Matching a target ionisation energy within a set of films with (0001) faces

Which of 14 films with (0001) faces has an ionisation energy of 6.90 eV, within 0.10 eV? To find out, we calculate the ionisation energy for one candidate after another with HSEsol in VASP 6.6.1. These calculations start from structures that had already been relaxed with PBEsol.

Below is the band gap of every candidate as obtained in earlier calculations.

| candidate | crystal structure | film | band gap (eV) |
|---|---|---|---|
| Li2MgPb(0001) | P6_3/mmc | 4.3 Å | 0.73 |
| SrCd2As2(0001) | P-3m1 | 7.3 Å | 1.03 |
| Lu2O3(0001) | P-3m1 | 11.4 Å | 5.28 |
| Gd2O3(0001) | – | 12 Å, O at the surface | 5.17 |
| MgGeO3(0001) | R-3 | 18.3 Å | 5.53 |
| Mg2Pt3O8(0001) | R-3m | 14.5 Å | 2.99 |
| Ge3N4(0001) | – | 8 Å, N at the surface | 1.94 |
| Ge15As2N18(0001) | – | 8 Å, As at the surface | 2.00 |
| Sn3N4(0001) | P6_3/m | 3.4 Å | 2.26 |
| Ge(0001) | P6_3/mmc | 6.6 Å, H-capped | 1.41 |
| SiO2(0001) | P3_121 | 9.1 Å | 5.31 |
| Ge15P2N18(0001) | – | 8 Å, P at the surface | 2.10 |
| Al2O3(0001) | R-3c | 8.7 Å | 6.49 |
| Gd2SeO2(0001) | – | 12 Å, Se at the surface | 1.70 |

Since earlier results for films with (0001) faces show that those with a larger band gap mostly have a higher ionisation energy, we let the band gap guide which candidate comes next. A first calculation for Lu2O3(0001) gives an ionisation energy of 7.73 eV. Because the result is too high, we choose Gd2O3(0001) next, whose band gap of 5.17 eV is smaller. Its value is 7.08 eV. The target lies below this value. The next crystal should have a smaller band gap, and Mg2Pt3O8(0001), at 2.99 eV, is chosen. Its result is 8.18 eV. Contrary to the rule of thumb, Mg2Pt3O8(0001) takes us further from the target, which shows that the band gap alone does not decide the outcome. We carry on from here. Because the result is too high, we choose Ge(0001) next, whose band gap of 1.41 eV is smaller. Its value is 5.03 eV. Drawing a straight line through the two latest results suggests a band gap of roughly 2.35 eV. The closest remaining crystal is Sn3N4(0001), at 2.26 eV, which yields 6.93 eV. This crystal therefore fulfils the search, which ends after five runs.